# Adjustment of biaxial strain in the (100) plane to obtain a given band gap in Hf4Se7S (Cm)

The aim is to find the biaxial strain in the (100) plane for which Hf4Se7S (Cm) has a band gap of 0.36 eV, to within 0.02 eV. Calculations with PBE+D3(BJ), carried out in GPAW 26.7.0, serve this purpose. For this purpose, computations are limited to the values -2.4, 0, +1.2 and +2.4 %.

The first run, at 0 %, gives 0.29 eV. The value falls short of the target, but one run gives no indication of the direction to take. A second run at +2.4 % gives 0.39 eV. A straight line through the last two runs reaches the target at about +1.7 %. The nearest available setting is +1.2 %, which gives 0.35 eV. With this result the target of 0.36 eV is met within the tolerance, and the search is complete.